**Tuning the density of RuBiO3 (R3c) by biaxial strain in the (0001) plane**

For RuBiO3 (R3c), the question was at which biaxial strain in the (0001) plane its density would equal 9.331 g/cm³, to within 0.006 g/cm³. Runs with MACE-MPA-0 in MACE were made to answer it. Only the settings -1.6, -0.8, 0, +0.8 and +1.6 % were available for the runs.

At 0 %, the first run gave 9.302 g/cm³.

The value so far was too low. Since stretching a crystal usually lowers its density, the next run used −1.6 %, which gave 9.348 g/cm³.

Drawing a straight line through the last two results placed the target near −1.01 %. The closest setting available was −0.8 %, and it gave 9.329 g/cm³.

The result lay within the tolerance of the target, so the search for 9.331 g/cm³ was complete after three runs.